**Finding the biaxial strain in the (10-10) plane that gives Zn2GeSnO6 (R3) a chosen mean nearest-neighbour distance**

For Zn2GeSnO6 (R3), what biaxial strain in the (10-10) plane gives a mean nearest-neighbour distance of 1.9420 Å within 0.0008 Å? Calculations with rigid-ion Morse, done in LAMMPS 22 Jul 2025, will tell us. Runs were not possible at arbitrary settings. We could use -0.8, 0, +0.8 and +1.6 % and no others.

At +0.8 %, the starting point, the calculation yields 1.9386 Å. The result so far is too low. Since stretching a crystal usually moves its atoms apart, the next setting should lie on the side that corrects this, so we ran +1.6 %, which gave 1.9421 Å. This meets the target within the tolerance, and the search stops here. All together, two runs were made. An interpolation between the runs suggests that about +1.577 % would give exactly 1.9420 Å.